At which biaxial strain in the (110) plane does the Fermi velocity of Mn2Al (I4/mmm) come to 2.09 ×10⁵ m/s, within 0.01 ×10⁵ m/s? We answer this with optPBE-vdW calculations in VASP. Runs are available at -1, -0.5, 0, +0.5 and +1 % and at no other setting.

We start at 0 % and obtain 2.07 ×10⁵ m/s.
This is too low, and one run does not show which way to go, so we try +0.5 % next. It gives 2.05 ×10⁵ m/s.
The last two runs define a straight line that hits the target at about -0.50 %. We calculate at the nearest available setting, -0.5 %, which gives 2.10 ×10⁵ m/s.
The result lies within the tolerance, which ends the search after three runs.